For PtSeS (P3m1), the pressure is sought at which the density comes to 9.63 g/cm³, within 0.04 g/cm³. Each run is a calculation with rev-vdW-DF2 in VASP. The set of settings at which calculations were possible is limited to 0, 1.5, 3 and 6 GPa.

A first run is made at 3 GPa, giving 9.29 g/cm³.

At this stage the result is too low. It is known that pressure raises the density, and the search therefore moves to 6 GPa. This setting gives 9.62 g/cm³. The target is thus reached within the tolerance, and the search ends here.